Exercise: which of 13 crystals of space group P31m has an elastic constant C33 of 248 GPa, within 10 GPa? The elastic constant C33 is calculated with MACE-MPA-0 in MACE, one candidate at a time. Start from mean nearest-neighbour distance, known for each candidate from earlier calculations.

| candidate | mean nearest-neighbour distance (Å) |
|---|---|
| ScGa3In2N6 | 2.0072 |
| Sc2AlGa3P5N | 2.2564 |
| HfV2Si3C6 | 1.9166 |
| Mg3Si2GeN6 | 1.8135 |
| NiBi2 | 2.6752 |
| Na2SO | 2.0495 |
| Na2SeO | 2.1176 |
| Li4CS6O | 2.0276 |
| ZrAlN | 2.1218 |
| Zn6Te5S | 2.5524 |
| Zn6Te5Se | 2.6058 |
| Na2TeO | 2.1796 |
| Nb5SiC6 | 2.0416 |

Earlier results for crystals of space group P31m show mean nearest-neighbour distance and elastic constant C33 mostly moving in opposite directions: a larger mean nearest-neighbour distance, a lower elastic constant C33. The next candidate is chosen accordingly. Calculating Zn6Te5Se first yields an elastic constant C33 of 93 GPa. To bring the value up, we choose a smaller mean nearest-neighbour distance. Sc2AlGa3P5N has 2.2564 Å and gives 80 GPa. The result for Sc2AlGa3P5N moved away from the target, against the rule of thumb, so mean nearest-neighbour distance is not all that counts. The search goes on. To bring the value up, we choose a smaller mean nearest-neighbour distance. Mg3Si2GeN6 has 1.8135 Å and gives 301 GPa. Linear estimate from the last two results: a mean nearest-neighbour distance of about 1.9197 Å. The closest remaining candidate is HfV2Si3C6, at 1.9166 Å. It gives 255 GPa. This is the crystal sought, found after four runs.